Strain normal to the plane of SrTiO3 (cubic perovskite) as a function of biaxial strain in the (001) plane

Target: a strain normal to the plane of -1.07 % for SrTiO3 (cubic perovskite), within 0.10 %. Setting: biaxial strain in the (001) plane. Method: r2SCAN in VASP 6.6.1. The available settings are limited to -2, -1, +1 and +2 %.

At -2 %, the first result is 1.29 %. +1 % comes next, because the value is too high and a crystal that is stretched in a plane usually gets thinner across it. This run gives -0.58 %.

Using a straight line through the two latest runs, the estimate is about +1.8 %. The nearest setting available is +2 %. Result: -1.13 %. That is within tolerance of the target, so the search stops here after three runs.